Task: among 11 crystals that contain sulfur, find one whose mean nearest-neighbour distance is 2.81 Å, within 0.02 Å. Candidates are computed one after another. We use PET-MAD-S 1.6 in UPET.

Below, each candidate appears with its known mean atomic mass.

| candidate | structure | mean atomic mass (u) |
|---|---|---|
| AlInS3 | R32 | 47.60 |
| TiWMoSnS8 | P-1 | 58.57 |
| Cd3HgTe2SeS | P3m1 | 113.01 |
| Ge2Se3S | C2 | 69.04 |
| SnPb4SeS4 | I4mm | 115.47 |
| Mg2AlAgS4 | I-4 | 38.96 |
| Y4P2SeS2 | P-42m | 62.30 |
| Pb8Se5S3 | C2/m | 134.29 |
| Ge4TeS3 | Pm-3m | 64.29 |
| AlAuSeS | I2_12_12_1 | 83.75 |
| InS | rock salt | 73.44 |

For crystals that contain sulfur, mean atomic masses and mean nearest-neighbour distances mostly rise together in earlier results. So a higher mean atomic mass points to a larger mean nearest-neighbour distance. The choice follows this rule.

Y4P2SeS2 is calculated first. Its mean nearest-neighbour distance is 2.70 Å.

The value falls short of the target. We pick a higher mean atomic mass. InS has 73.44 u and yields 2.82 Å.

2.82 Å is close enough to 2.81 Å. So InS is the answer, found after two runs.